# Search over share of Zn replaced by Mg for a target band gap in ZnO (zinc blende)

Task: find the share of Zn replaced by Mg at which the band gap of ZnO (zinc blende) reaches 2.89 eV, within 0.20 eV. Calculations use LDA in VASP. The available settings are limited to 0, 25, 50, 75 and 100 %, and no runs are possible in between.

The initial calculation is made at 50 % and returns 2.03 eV. The value falls short of the target. To establish which way to go, a run at 75 % follows. It gives 2.83 eV. That meets the target of 2.89 eV within the set tolerance, so no further runs are needed.